Using HSE06+D3 calculations in VASP, one crystal at a time, we look among 9 crystals that contain hydrogen for an effective electron mass of 2.2 mₑ, within 0.1 mₑ. We start from what earlier calculations have already established, namely the minimum direct gap of each candidate, given in the table that follows.

```
candidate   structure  minimum direct gap (eV)
H7C11N         P2_1/c                      2.9
H6C8S            P2_1                      3.6
H4C8N             P-1                      2.3
H4CSN2        P-42_1m                      5.2
H4C9N2O          C2/m                      2.9
H4SeCN2        Pmc2_1                      4.0
GeH3F          P2_1/c                      7.1
H2C10SO2F4        P-1                      4.3
PTeH2C8F3         P-1                      1.8
```

Earlier results for crystals that contain hydrogen show that minimum direct gap and effective electron mass mostly move in opposite directions, so that a larger minimum direct gap tends to go with a smaller value of effective electron mass. We use this to guide the choice among the candidates.

Beginning with H4SeCN2, we find 1.8 mₑ.

This is too low, so we turn to a crystal with a smaller minimum direct gap: H7C11N, whose minimum direct gap is 2.9 eV. It gives 1.5 mₑ.

The result for H7C11N moved away from the target, against the rule of thumb, so the minimum direct gap is not all that counts. We continue the search. We are below the target and therefore move to a smaller minimum direct gap. For H4C8N, at 2.3 eV, we find 2.2 mₑ.

The result meets the condition, so this is the crystal sought, found after three runs.